**Targeting a prescribed volume per atom of ZnS (P6_3mc) via the biaxial strain in the (10-10) plane**

We determine the biaxial strain in the (10-10) plane at which the volume per atom of ZnS (P6_3mc) reaches 19.72 Å³ within 0.02 Å³, using Stillinger-Weber calculations in LAMMPS. Calculations are available only at the following settings: -1.5, -1, -0.5 and 0 %.

The first setting, 0 %, yields 19.75 Å³. The current value is too high. Since stretching a crystal usually gives it more volume, the next run uses -1 % and gives 19.60 Å³. The target lies between the results at -1 % and 0 %. The intermediate setting -0.5 % gives 19.67 Å³. Neither -0.5 % nor 0 %, two neighbouring settings whose results enclose the target of 19.72 Å³, comes within the tolerance. 0 % is closest, with 19.75 Å³. By linear interpolation, the target would be reached at about -0.19 %.